The target is a mean nearest-neighbour distance of 2.7589 Å for ZnPbTe2 (single layer), within 0.0010 Å. We calculate with revPBE+D3(BJ) in GPAW to locate the biaxial strain in its plane that gives it. Runs are available at -0.5, 0, +0.5 and +1 % and at no other setting.

Our first run uses 0 % and returns 2.7552 Å. It is known that stretching a crystal usually moves its atoms apart. As the present result is too low, the search continues with +0.5 % and finds 2.7616 Å. Settings 0 % and +0.5 % are neighbours, and their results enclose the target of 2.7589 Å. Neither result lies within the tolerance, so the search stops without a match. The nearest result belongs to +0.5 % (2.7616 Å), and a straight line between the two reaches 2.7589 Å at roughly +0.29 %.